# Band gap among crystals that contain lanthanum

Using PBE0@PBE in GPAW, the band gap of 11 crystals that contain lanthanum is calculated one candidate at a time until one lies within 0.10 eV of 6.31 eV. Before these calculations, all structures had been relaxed with PBEsol.

The table below gives the known mean atomic mass of every candidate.

| candidate | mean atomic mass (u) |
|---|---|
| LaP3O9 (C222_1) | 29 |
| Li2LaBiS4 (C2/m) | 61 |
| La2MgGeO6 (P4/mmm) | 47 |
| La2TaAsO8 (Cm) | 55 |
| KLaZr2O6 (I-42m) | 46 |
| La2Hf2O7 (Fd-3m) | 68 |
| CsLaAsCl (R3m) | 96 |
| LaYO3 (P-3m1) | 55 |
| LaYGa2O6 (R32) | 46 |
| KLaSn2O6 (P4/mmm) | 51 |
| La2S3 (P-3m1) | 75 |

For crystals that contain lanthanum, earlier results indicate that the band gap is mostly smaller where the mean atomic mass is higher. The choice of candidates follows this.

1. The search begins with Li2LaBiS4. Its band gap is 3.28 eV.
2. The value is too low, so we turn to LaP3O9, whose mean atomic mass is lower at 29 u. Its result is 8.38 eV.
3. This lies above the target. With its higher mean atomic mass of 51 u, KLaSn2O6 is calculated next and gives 3.84 eV.
4. Being below the target, this calls for a lower mean atomic mass. LaYGa2O6, at 46 u, gives 6.32 eV.

This crystal satisfies the tolerance and is the one looked for, and the search concludes after four runs.